Matching a required band gap within a set of crystals that contain aluminium

Let us find, among 9 crystals that contain aluminium, one whose band gap is 1.03 eV within 0.10 eV. We calculate the candidates one by one with PBE in the unnamed code. For each candidate, the volume per atom is known from earlier calculations and is shown in the table.

| candidate | structure | volume per atom (Å³) |
|---|---|---|
| ScAlN2 | Pmc2_1 | 12.361 |
| AlCu3Ag3Sn | Pm | 16.079 |
| AlIn2As2P | Imm2 | 26.318 |
| K2NaAlAs2 | Ibam | 27.952 |
| AlSbO3 | cubic perovskite | 10.624 |
| Y2Al2SiGe | C2/m | 20.109 |
| LiAlO2 | P6_3/mmc | 9.980 |
| Al2Ga4As3P3 | Cm | 22.207 |
| AlInHgSe2O2 | C2 | 23.786 |

Among crystals that contain aluminium, a larger volume per atom has mostly gone with a smaller band gap in earlier results, which tells us where to look.

As a first try we take AlInHgSe2O2. The calculated band gap is 0.84 eV.

This is too low, so a crystal with a smaller volume per atom is chosen next: Al2Ga4As3P3, with a volume per atom of 22.207 Å³. It gives 1.13 eV.

That matches the target of 1.03 eV, so the search ends with this crystal.